At which pressure does the lattice parameter c of CrSi2 (P6_222) reach 6.315 Å, within 0.002 Å? Calculations with r2SCAN in VASP 6.6.1 answer this. Only the values 0, 1.5, 3 and 4.5 GPa can be sampled in the calculations.

We start at 4.5 GPa. The result is 6.279 Å. The last value was too low. It is known that pressure usually shortens the lattice parameters. This points to 1.5 GPa as the next setting. The run gave 6.303 Å.

A linear estimate from the last two runs puts the target near 0.0 GPa. The closest setting is 0 GPa. It gives 6.316 Å. The value is within the tolerance. No further runs are needed. The search took three runs.